Which strain along [100] under uniaxial stress gives TaVN2 (Pmm2) a density of 11.18 g/cm³? We accept results within 0.01 g/cm³. The calculations use the unnamed code with PBE. Only a fixed set of settings can be used. These are -3, -2, -1 and 0 %.

The first setting is −1 %. It gives 11.03 g/cm³.

With the value too low, and knowing that stretching a crystal usually lowers its density, we choose −2 %. This run gives 11.10 g/cm³.

A straight line through the last two runs reaches the target at about −3.1 %. The nearest available setting is −3 %. It gives 11.18 g/cm³.

The result lies within the tolerance of the target value. We stop.